The aim is to find, by calculation with PBEsol in the unnamed code, the biaxial strain in the (0001) plane for which the in-plane stress of Os (hcp) equals 12.26 GPa within 2.00 GPa. Calculations are available at -1.6, -0.8, +0.8 and +1.6 % and at no other settings.

The search opens with a run at -0.8 %, which gives -8.08 GPa.
With the current result too low, the next step follows from the fact that more stretching needs more tensile stress. That step is +0.8 %, and its value is 7.03 GPa.
A straight line through the last two runs reaches the target at about +1.35 %. The nearest available setting is +1.6 %, which gives 13.09 GPa.
The run at +1.6 % gives 13.09 GPa, which meets the target. In all, three runs were needed.

In the table below, the runs are listed once more, in the order in which they were performed.

```
strain (%),in-plane stress (GPa)
-0.8,-8.08
0.8,7.03
1.6,13.09
```